We search among 12 films with (110) faces for one with an ionisation energy of 5.631 eV within 0.080 eV, computing one candidate at a time with r2SCAN in GPAW. We first relax all structures with PBE and then run the calculations on them.

For each candidate, the band gap is known from earlier calculations. The table lists these values.

```
candidate       crystal structure                    film  band gap (eV)
GaP(110)              zinc blende                   9.7 Å          1.319
NaCl(110)               rock salt                   8.0 Å          5.102
SiC(110)              zinc blende        10.8 Å, H-capped          2.209
SiSe2(110)                  I-42d                   6.0 Å          2.111
KBH4(110)                   F-43m                   9.4 Å          6.080
InAs(110)             zinc blende                   8.7 Å          1.071
CuInS2(110)                 I-42d                   9.9 Å          0.791
GeSn(110)             zinc blende        11.0 Å, H-capped          0.593
GaAs(110)             zinc blende                  16.3 Å          1.126
AgGaS2(110)                 I-42d                  10.2 Å          1.941
LiAgSi4N6(110)                  –  9 Å, Ag at the surface          2.269
InCuTe2(110)                I-42d                   8.9 Å          0.929
```

The choice follows a trend seen in earlier results for films with (110) faces. Those with a larger band gap mostly also have a higher ionisation energy.

For InAs(110), the first candidate, we obtain an ionisation energy of 5.166 eV. This is too low, so we take a crystal with a larger band gap next: SiSe2(110), whose band gap is 2.111 eV. It gives 6.419 eV. The last two results define a line that meets the target at a band gap of roughly 1.457 eV. We choose GaP(110), with 1.319 eV, and get 5.613 eV. This crystal matches the target of 5.631 eV, and the search stops after three runs.